### Matching a mean nearest-neighbour distance specification within crystals of space group Pm that contain tellurium

Target: a mean nearest-neighbour distance of 2.676 Å, within 0.020 Å, among 13 crystals of space group Pm that contain tellurium. Each candidate is calculated in turn with rev-vdW-DF2 in Quantum ESPRESSO. Already available for all candidates is the mean atomic mass, shown below.

| candidate | mean atomic mass (u) |
|---|---|
| Sn4TeSe2S | 99.1 |
| NbFeTe4 | 109.9 |
| Ga3SbTe4Se2 | 99.9 |
| Ge4TeSe2S | 76.0 |
| HfPtTe2S2 | 115.5 |
| Ge3PbTe2SeS | 98.9 |
| Mo4Te7S | 109.1 |
| Ge2BiSb3Te8 | 124.3 |
| W2Mo2Te7Se | 127.6 |
| Ge2Sn2TeS3 | 75.8 |
| Pb4TeSe2S | 143.3 |
| Ge3SnTe2S2 | 82.0 |
| Mo4Te4Se3S | 96.9 |

For crystals of space group Pm that contain tellurium, earlier results link a higher mean atomic mass to a larger mean nearest-neighbour distance in most cases. The choice of candidates follows that trend.

1. Run 1: Mo4Te4Se3S, with 2.580 Å.
2. Too low. Moving to a higher mean atomic mass, the next candidate is NbFeTe4 (109.9 u), which gives 2.664 Å.

Since this crystal fits, the search stops after two runs.